### Finding the pressure that gives Mg2ZnGe3S6 (P2/m) the wanted lattice parameter a

I want to know at which pressure the lattice parameter a of Mg2ZnGe3S6 (P2/m) comes to 6.245 Å, within 0.010 Å. To find out, I run r2SCAN calculations in VASP. For this question, I am limited to 0, 3, 6 and 9 GPa.

At 0 GPa the calculation gives 6.451 Å. My result is too high at this point. Since pressure usually shortens the lattice parameters, the next setting should be 3 GPa. It gives 6.373 Å. Fitting a straight line through the two latest runs, I estimate 7.9 GPa. At 9 GPa, the closest setting available, the value is 6.242 Å. That is close enough to the target of 6.245 Å, and I stop after three runs.